## Searching crystals that contain indium for a target effective electron mass

Here, 12 crystals that contain indium are candidates. One of them should have an effective electron mass of 0.155 mₑ, within 0.020 mₑ. The candidates are calculated one by one with PBEsol, using the unnamed plane-wave code. For each candidate, band gap has already been calculated. The results are given in the table.

```
candidate,structure,band gap (eV)
ScAl2InN4,P-42m,2.317
In5AsP4,Imm2,0.330
Al5In2Sb4AsP2,Cm,0.492
ScAl2InN4,P3m1,1.558
GaIn3Cd2O8,R-3m,1.025
Al3Ga2In3As2P6,P1,1.061
GaInN2,Cm,0.457
TaNbIn2O8,P2,3.379
GaIn3P4,Cm,0.650
Sc2In2BN5,Cm,0.761
GaInAg2O4,C2/m,0.387
KZnInH6,P-6m2,1.162
```

Among crystals that contain indium, a larger band gap has mostly been found together with a larger effective electron mass. The choice of candidates is guided by this.

1. First, KZnInH6 is calculated. The result is 0.464 mₑ.
2. Too high a value is found. Next comes In5AsP4, whose band gap is smaller, at 0.330 eV. The result is 0.029 mₑ.
3. By a linear estimate, a band gap of about 0.571 eV is needed. The closest remaining candidate is Al5In2Sb4AsP2 (0.492 eV). The result is 0.101 mₑ.
4. The value is too low. The next candidate, GaIn3P4, has a larger band gap (0.650 eV). For it, 0.062 mₑ is obtained.
5. Against the rule of thumb, GaIn3P4 led away from the target. Clearly, the band gap does not decide everything. Further candidates are tried. As the last result was too low, the search moved to a larger band gap and took GaIn3Cd2O8 (1.025 eV), giving 0.163 mₑ.

The target of 0.155 mₑ is met by this crystal. The search stops here.